This entry tracks the search for the pressure that brings the lattice parameter a of BaSnO3 (R-3) to 5.59 Å, within 0.01 Å, using mBEEF calculations in VASP. The available runs cover 0, 5, 10, 15 and 20 GPa, and nothing in between or beyond.

We start at 5 GPa, which gives 5.64 Å.

The value so far is too high. Since pressure usually shortens the lattice parameters, the next setting to try is 15 GPa, which gives 5.56 Å.

From the last two runs, a linear estimate gives roughly 11.2 GPa. The next run is at 10 GPa, the nearest available, and gives 5.59 Å.

This is close enough to the target of 5.59 Å, and the search ends after three runs.